The question was at which biaxial strain in the (001) plane the mean nearest-neighbour distance of Ga3AlN4 (Pm) reached 1.923 Å, within 0.001 Å. It was answered with PBE+D3 calculations in SIESTA 5.4.2. Runs were available for -3, -2, -1 and 0 %, and only for these.

The search began at 0 %, which gave 1.931 Å. It is known that stretching a crystal usually moves its atoms apart. With the value too high, −2 % was chosen next and gave 1.914 Å.

The straight line through the last two points crossed the target at about −0.9 %. At −1 %, the nearest setting, the result was 1.923 Å. This lay close enough to 1.923 Å, and the search was ended after three runs.